For Y3Sc4InN8 (Pm), find the pressure that gives a lattice parameter c of 10.897 Å, to within 0.006 Å. You compute each setting with MACE-MPA-0 in MACE. You can run the calculation only at 0, 1.5, 3 and 6 GPa.

Run one uses 0 GPa and returns 10.958 Å.

The current value is too high. From physics we know that pressure usually shortens the lattice parameters, so 3 GPa is the sensible next choice. It yields 10.897 Å.

With this result the search is complete.